# Choosing among crystals that contain arsenic by minimum direct gap

Which of 8 crystals that contain arsenic has a minimum direct gap of 1.95 eV, to within 0.07 eV? The minimum direct gap is calculated for one candidate at a time, with r2SCAN in the unnamed plane-wave code. The crystal structures had been relaxed with PBE before these calculations were carried out. We already know the mean atomic mass of all the candidates. The values are listed below.

| candidate | mean atomic mass (u) |
|---|---|
| AlInAs2 (R3m) | 72.9 |
| AuAsO2 (R-3m) | 76.0 |
| Al3As2P (Imm2) | 43.6 |
| In3As2P (Imm2) | 87.5 |
| NaCaAsO4 (Pnma) | 28.9 |
| Ga3As2P (Imm2) | 65.0 |
| Ga5InAsP5 (P3m1) | 57.8 |
| Li4CuAgAs2 (R3m) | 43.6 |

Earlier results for crystals that contain arsenic show that those with a higher mean atomic mass mostly have a smaller minimum direct gap, and we use this to guide the choice.

Our first candidate, AlInAs2, gives 0.66 eV. To bring the value up, we pick a crystal with a lower mean atomic mass: Ga5InAsP5, at 57.8 u. This gives 1.18 eV. A straight line through the last two results puts the target at a mean atomic mass of about 35.4 u. Of the remaining candidates, NaCaAsO4 comes nearest (28.9 u), and it gives 4.27 eV. The result is above the target, so we move to a crystal with a higher mean atomic mass. We choose Al3As2P (43.6 u), which gives 1.96 eV. This crystal meets the requirement, so no further candidates need to be checked.